Let's find which share of Ga replaced by Sc brings the band gap of Ga3PO7 (R3m) to 3.523 eV, within 0.060 eV. The calculations use PBEsol in SIESTA. The structures weren't relaxed again. They had been relaxed with LDA before. Runs exist for 0, 33.3, 66.7 and 100 %. Those are the only settings we can pick from.

We start at 100 % and get 4.710 eV. So the opening run was at the edge of the range, and it gave too high a value. There is no room to go further out, which means every remaining candidate is on one side. We take 33.3 % next and get 4.039 eV. We're closer but still short of the target, so we go on to 0 %. That gives 3.555 eV. That is within the tolerance, so the search ends here, after three runs.